The aim is to find the biaxial strain in the (0001) plane at which the volume per atom of Zn5TeC2 (P-62m) reaches 16.037 Å³, within 0.040 Å³. This is determined from PBE calculations in GPAW 26.7.0. Only the following settings can be computed: -3, -2, -1 and 0 %.

At 0 %, the first calculation gives 16.926 Å³. So far the result is too high. It is known that stretching a crystal usually gives it more volume. This points to -2 % as the next setting, and it gives 16.339 Å³.

A straight line through the last two runs reaches the target at about -3.0 %. The nearest available setting is -3 %, which gives 16.056 Å³. With this result the target of 16.037 Å³ is met within the tolerance, after three runs in total.